This entry records a search for the biaxial strain in the (001) plane at which InAs (zinc blende) attains a volume per atom of 28.9 Å³ to within 0.1 Å³, using PBE in GPAW. For this question the available runs cover -2, -1, 0, +1 and +2 % only.

The opening run is made at 0 % and comes out at 29.4 Å³. Given that stretching a crystal usually gives it more volume, a result that is too high calls for a move toward −1 %. The run there gives 29.1 Å³. A linear estimate from the last two results puts the target near −1.7 %, so the next run is at −2 %, the closest setting available, and gives 28.8 Å³. The value is close enough to the target of 28.9 Å³, which ends the search after three runs.